The goal is a minimum optical phonon frequency of 96 cm⁻¹, within 4 cm⁻¹, and the candidates are 11 crystals of space group P3m1. Calculations with PBEsol in VASP are done for one candidate at a time.

The table below lists the mean nearest-neighbour distance of every candidate, taken from earlier calculations.

```
candidate   mean nearest-neighbour distance (Å)
Cd2HgTe3                                  2.814
Ga6Sb3AsP2                                2.473
Ga3InSb4                                  2.673
CdPbSeS                                   2.631
Zn3BeSeS3                                 2.277
MgZn3Te4                                  2.645
B3SbAsP                                   2.043
Zr2Hf2CN3                                 2.258
ZrMoN                                     2.148
MgCd3Se2S2                                2.535
Al3CuPt                                   2.478
```

For crystals of space group P3m1, earlier results indicate that the minimum optical phonon frequency is mostly lower where the mean nearest-neighbour distance is larger. The choice of candidates follows this trend.

We start with ZrMoN, which gives 160 cm⁻¹. The result is above the target. We therefore move to a crystal with a larger mean nearest-neighbour distance, namely Ga6Sb3AsP2 (2.473 Å), which gives 30 cm⁻¹. A straight line through the last two results puts the target at a mean nearest-neighbour distance of about 2.308 Å. Of the candidates left, Zn3BeSeS3 comes nearest, at 2.277 Å, and it gives 51 cm⁻¹. This is too low, so the next candidate has a smaller mean nearest-neighbour distance: Zr2Hf2CN3, whose mean nearest-neighbour distance is 2.258 Å. It gives 94 cm⁻¹. The result lies within the tolerance, which makes this the crystal the search set out to find.